The question to be answered is at which strain along [100] under uniaxial stress the density of Pb5Te4S (I4/mmm) reaches 7.707 g/cm³, within 0.007 g/cm³. It is answered by calculations with PBE in Quantum ESPRESSO 7.5. Only a limited set of settings is available for the calculations, namely -1.5, 0, +1.5 and +3 %.

First, the calculation is carried out at 0 %. The result is 7.757 g/cm³. It is known that stretching a crystal usually lowers its density. With the current value too high, the setting is therefore moved to +1.5 %, and 7.711 g/cm³ is obtained. Since this lies within the tolerance, no further run is needed.